## Selecting a crystal by effective electron mass from among crystals that contain sulfur

The aim is to find, among 11 crystals that contain sulfur, one with an effective electron mass of 0.297 mₑ within 0.050 mₑ. Candidates are calculated one by one using SCAN in VASP. These calculations start from structures that had already been relaxed with r2SCAN.

The band gap of each candidate is known from earlier calculations and is listed below.

```
candidate,structure,band gap (eV)
Zr3Si4SnS2O14,Pm,2.235
NaHSO4,P2_1/c,6.430
Zn5HgSe2S4,Cm,1.261
ZrSi4Sn3S2O14,Pm,1.788
GaInS3,R3c,0.737
Zn2Cd3HgS6,Cm,1.258
Cd3TeSeS,Cm,0.842
CsCuMoS4,F-43m,1.686
CsLiMoS4,F-43m,1.792
CsAgMoS4,F-43m,2.048
Zn2CdS3,I-4m2,2.067
```

Among crystals that contain sulfur, a larger band gap has mostly gone with a larger effective electron mass in earlier results. The search uses this to decide which candidate to try.

The calculation for CsCuMoS4, the first candidate, yields an effective electron mass of 1.117 mₑ. Too high. The next choice is GaInS3, whose band gap of 0.737 eV is smaller, and it yields 0.092 mₑ. Linear estimate for the band gap at the target: about 0.927 eV. Nearest remaining candidate: Cd3TeSeS, at 0.842 eV, giving 0.097 mₑ. The result lies below the target. We therefore move to a larger band gap and try Zn2Cd3HgS6 (1.258 eV), which gives 0.144 mₑ. Too low. The next choice is Zn5HgSe2S4, whose band gap of 1.261 eV is larger, and it yields 0.147 mₑ. The search ends here without a match. On the basis of the results so far and the rule guiding the search, the wanted crystal should have a band gap between 1.261 eV and 1.686 eV, but none of the candidates not yet calculated falls in that range. The closest result was that of Zn5HgSe2S4, at 0.147 mₑ.